At which biaxial strain in the (100) plane does the density of BaZnSO (Cmcm) reach 5.49 g/cm³, within 0.01 g/cm³? Calculations with PBEsol in Quantum ESPRESSO 7.5 are used to find out. No setting other than 0, +1.2, +2.4 and +3.6 % is available for a run.

Run one is made at +3.6 % and gives 5.21 g/cm³. It is established that stretching a crystal usually lowers its density. With the value so far too low, the search continues at +2.4 %. The result is 5.30 g/cm³. A linear estimate from the last two results puts the target near -0.1 %. The closest setting available, 0 %, gives 5.49 g/cm³. The target was 5.49 g/cm³. This result is within the tolerance, so no further run is needed.

The following table summarises each run in turn, from first to last.

| strain (%) | density (g/cm³) |
|---|---|
| 3.6 | 5.21 |
| 2.4 | 5.30 |
| 0 | 5.49 |